## Screening crystals of space group R3 by lattice parameter a

Which of 15 crystals of space group R3 has a lattice parameter a of 5.3429 Å, within 0.0200 Å? We calculate the lattice parameter a for one candidate at a time, using SevenNet-l3i5+D3(BJ) in SevenNet 0.13.0. We start from what is known. The following table lists the mean atomic mass of each candidate.

\begin{tabular}{lr}
\hline
candidate & mean atomic mass (u) \\
\hline
ScAlO3 & 24.0 \\
Na2TaNbO6 & 41.6 \\
Ga3InO6 & 42.0 \\
MgCdGe2O6 & 37.8 \\
MgZn5O6 & 37.3 \\
LaSc2AlO6 & 35.2 \\
TiZn2GeO6 & 34.7 \\
TiZn2SnO6 & 39.3 \\
TiZn2PbO6 & 48.2 \\
AlGaIn2O6 & 42.2 \\
Li2TaNbO6 & 38.4 \\
LiNbSbHO6 & 31.9 \\
ScAl2InO6 & 31.0 \\
NaLiTa2O6 & 48.8 \\
MgHf2CdO6 & 59.0 \\
\hline
\end{tabular}

In earlier results for crystals of space group R3, crystals with a higher mean atomic mass mostly show a larger lattice parameter a. The choice of candidate follows this trend. We begin with AlGaIn2O6. Its lattice parameter a comes out as 5.2352 Å. We are below the target, so the next crystal should have a higher mean atomic mass. TiZn2PbO6 fits, with 48.2 u, and gives 5.2992 Å. The last two results define a straight line. It reaches the target at a mean atomic mass of roughly 52.3 u, so we take NaLiTa2O6, with 48.8 u. The result is 5.3532 Å. That is close enough to 5.3429 Å, and the search ends with this crystal.